## Searching crystals that contain iron for a given net spin moment per atom

Which of 12 crystals that contain iron has a net spin moment per atom of 1.187 μB, within 0.070 μB? The net spin moment per atom is calculated with PBEsol in VASP, one candidate at a time.

The table lists the density of states near the Fermi level of each candidate, taken from earlier calculations.

```
candidate      structure  DOS within 0.2 eV of the Fermi level (states/eV per atom)
FeCo3B4               Cm                                                      0.472
SrLaFe2O6            R32                                                      0.348
FePdPt2           I4/mmm                                                      0.935
Fe4Co2NiPt          Amm2                                                      0.857
FePd             WC type                                                      0.887
SrCaFeBiO6         F-43m                                                      0.285
AlFe2B2             Cmmm                                                      0.505
Ti2MnAl2FeCu2      P-4m2                                                      0.743
MnFeNi6            Fm-3m                                                      0.788
Fe2NiRu             R-3m                                                      1.170
Mn2FePd3            Cmmm                                                      0.921
Cd2FeAgO4           P2/m                                                      0.309
```

Earlier results for crystals that contain iron show that those with a higher density of states near the Fermi level mostly have a larger net spin moment per atom. This guides the choice of candidate.

The first candidate is FePd, with a net spin moment per atom of 1.556 μB. Too high. Next comes Ti2MnAl2FeCu2, with a lower density of states near the Fermi level of 0.743 states/eV per atom. Result: 0.024 μB. A straight line through the last two results puts the target at a density of states near the Fermi level of about 0.852 states/eV per atom. Fe4Co2NiPt comes nearest among those left, at 0.857 states/eV per atom, and gives 1.889 μB. Linear estimate: a density of states near the Fermi level of about 0.814 states/eV per atom. Nearest remaining candidate: MnFeNi6, at 0.788 states/eV per atom. Result: 1.217 μB. This is the crystal that was looked for, so the search ends.